Out of 13 crystals that contain niobium, which one has a band gap of 3.20 eV (within 0.10 eV)? To find out, we calculated the band gap for the candidates one after the other, using PBEsol in CP2K 2026.2. We start from the mean nearest-neighbour distances of the candidates, which were calculated before:

```json
[
  {"candidate": "HfNbNO3", "structure": "P2_1", "mean nearest-neighbour distance (Å)": 2.0094},
  {"candidate": "TaNb2VS10", "structure": "Cm", "mean nearest-neighbour distance (Å)": 2.3143},
  {"candidate": "ZrNbPb2O6", "structure": "R3m", "mean nearest-neighbour distance (Å)": 2.1964},
  {"candidate": "NaNbO3", "structure": "R-3", "mean nearest-neighbour distance (Å)": 1.9937},
  {"candidate": "SrNb2SnO6", "structure": "P4/mmm", "mean nearest-neighbour distance (Å)": 2.1886},
  {"candidate": "Nb2B2SO7", "structure": "Cm", "mean nearest-neighbour distance (Å)": 1.6063},
  {"candidate": "NbAl", "structure": "Cmmm", "mean nearest-neighbour distance (Å)": 2.7981},
  {"candidate": "Nb3Os", "structure": "Pm-3n", "mean nearest-neighbour distance (Å)": 2.6307},
  {"candidate": "TaNbGa2O8", "structure": "P2", "mean nearest-neighbour distance (Å)": 1.9293},
  {"candidate": "ScTaNbAlO8", "structure": "Cm", "mean nearest-neighbour distance (Å)": 1.9012},
  {"candidate": "HfNb3Ge4", "structure": "Pmmn", "mean nearest-neighbour distance (Å)": 2.6696},
  {"candidate": "Nb2O5", "structure": "I4/mmm", "mean nearest-neighbour distance (Å)": 1.9144},
  {"candidate": "RbNbO3", "structure": "Amm2", "mean nearest-neighbour distance (Å)": 2.0861}
]
```

Our choice was guided by earlier results for crystals that contain niobium, where those with a larger mean nearest-neighbour distance mostly have a smaller band gap.

1. First we calculated HfNbNO3: 2.52 eV.
2. The value is below the target, so we picked ScTaNbAlO8, which has a smaller mean nearest-neighbour distance (1.9012 Å). Its result is 3.28 eV.

This crystal fits the target of 3.20 eV, and the search ends after two runs.